**Matching a target effective hole mass within crystals that contain aluminium**

I looked for a crystal among 11 crystals that contain aluminium whose effective hole mass is 0.207 mₑ, allowing 0.050 mₑ either way, using PBEsol in Quantum ESPRESSO on one candidate at a time.

Earlier calculations give the following band gap for the candidates:

| candidate | band gap (eV) |
|---|---|
| GaAl3As4 (P-4m2) | 1.3 |
| AlTlF4 (I4/mcm) | 4.1 |
| ScZnAlSnN4 (Pm) | 0.8 |
| ZrAl2PbO6 (R32) | 2.1 |
| Sc3Al3B2N8 (Pm) | 1.9 |
| Sc2AlInN4 (Imma) | 0.7 |
| Al2Ga3Sb5 (Imm2) | 0.5 |
| AlGeP (P3m1) | 0.6 |
| AlGa4As4P (Imm2) | 0.9 |
| Al6AsP5 (C222) | 1.3 |
| Na3LiAl4O8 (C2) | 3.8 |

Earlier results for crystals that contain aluminium show that those with a larger band gap mostly have a larger effective hole mass. I use this to guide the choice. The first run, on ZrAl2PbO6, gives 1.246 mₑ. The result is too high. Next is Al2Ga3Sb5, whose band gap is smaller at 0.5 eV, and it gives 0.079 mₑ. The last two results define a straight line that reaches the target at a band gap of about 0.7 eV. Of the candidates not yet calculated, Sc2AlInN4 (0.7 eV) is closest, and its result is 0.531 mₑ. To bring the value down I go to a smaller band gap: AlGeP at 0.6 eV gives 0.160 mₑ. I stopped here, since this crystal fits the target of 0.207 mₑ.